Search over biaxial strain in the (001) plane for HfVCoSi2 (I-4m2), target volume per atom 14.27 Å³ within 0.01 Å³, using PBEsol in VASP. Runs are possible only at -1, -0.5, 0, +0.5 and +1 %.

The first setting, +0.5 %, gives 14.20 Å³. The value is too low. Since stretching a crystal usually gives it more volume, the next setting is +1 %, which gives 14.27 Å³. This is within tolerance, and the search ends after two runs.